The target is an electron affinity of 4.235 eV, with a tolerance of 0.080 eV. We compute candidates from 9 films with (11-20) faces one after the other, using r2SCAN in VASP.

Before the search starts, we list the band gap of each candidate from earlier calculations.

<table>
<tr><th>candidate</th><th>crystal structure</th><th>film</th><th>band gap (eV)</th></tr>
<tr><td>Zn5Te4Se(11-20)</td><td>R3m</td><td>4.2 Å</td><td>2.9</td></tr>
<tr><td>AlGaInAs3(11-20)</td><td>P3m1</td><td>8.2 Å</td><td>1.5</td></tr>
<tr><td>Al4GaSb5(11-20)</td><td>R3m</td><td>8.7 Å</td><td>1.0</td></tr>
<tr><td>CdHgTeSe(11-20)</td><td>P3m1</td><td>6.8 Å</td><td>1.6</td></tr>
<tr><td>AlBSbN(11-20)</td><td>P3m1</td><td>3.4 Å</td><td>2.0</td></tr>
<tr><td>CdGeO3(11-20)</td><td>R-3c</td><td>7.9 Å</td><td>1.5</td></tr>
<tr><td>GaIn4P5(11-20)</td><td>R3m</td><td>4.1 Å</td><td>2.1</td></tr>
<tr><td>KBrO3(11-20)</td><td>R3m</td><td>11.9 Å</td><td>4.4</td></tr>
<tr><td>Al4Sb3As(11-20)</td><td>R3m</td><td>6.4 Å</td><td>0.4</td></tr>
</table>

Among films with (11-20) faces, a larger band gap has mostly gone together with a smaller electron affinity in earlier results, and the search makes use of this.

We begin with AlGaInAs3(11-20) and find 3.900 eV. Too low. Next comes Al4GaSb5(11-20), with a smaller band gap of 1.0 eV. We obtain 4.058 eV. From a linear estimate through the last two points, the target lies at a band gap of about 0.4 eV. Al4Sb3As(11-20), at 0.4 eV, comes closest and returns 4.894 eV. After three runs, we stop the search. Judging from the results and the rule that guides the search, the wanted crystal has a band gap between 0.4 eV and 1.0 eV. No remaining candidate has a band gap in this interval. Of the computed crystals, Al4GaSb5(11-20) comes closest, with 4.058 eV.